At which biaxial strain in the (001) plane does the volume per atom of SiGeO4 (C2) reach 14.62 Å³, within 0.04 Å³? Calculations with PET-MAD-S 1.6 in UPET 0.3.1 answer this. The calculations can be done at -3, -2, -1 and 0 % only.

At 0 %, the first run yields 15.42 Å³.

The value so far is too high. It is known that stretching a crystal usually gives it more volume. The next run therefore used −1 % and gave 15.14 Å³.

A straight line through the last two runs reaches the target at about −2.9 %. The nearest available setting is −3 %. It gives 14.61 Å³.

The value falls within the tolerance. The search took three runs in all.

The runs are collected below in the order in which they were done.

```
strain (%)  volume per atom (Å³)
0                          15.42
−1                         15.14
−3                         14.61
```